Calculations with PBE, run in CP2K 2026.2, are used to find the biaxial strain in the (001) plane at which TiSiGe (Fdd2) has a volume per atom of 15.033 Å³ to within 0.040 Å³. Runs can be performed only at -1.6, -0.8, 0, +0.8 and +1.6 %.

The first run, at 0 %, gives 15.228 Å³. The value so far is too high. Since stretching a crystal usually gives it more volume, the next setting is -1.6 %, which gives 14.802 Å³.

From the last two runs, a linear estimate places the target at roughly -0.73 %. The run at -0.8 %, the nearest setting, yields 15.012 Å³. The result is close enough to the target, and no further runs are needed.

All runs described above are listed below in the order in which they were carried out.

\begin{tabular}{lr}
\hline
strain (\%) & volume per atom (Å³) \\
\hline
0 & 15.228 \\
-1.6 & 14.802 \\
-0.8 & 15.012 \\
\hline
\end{tabular}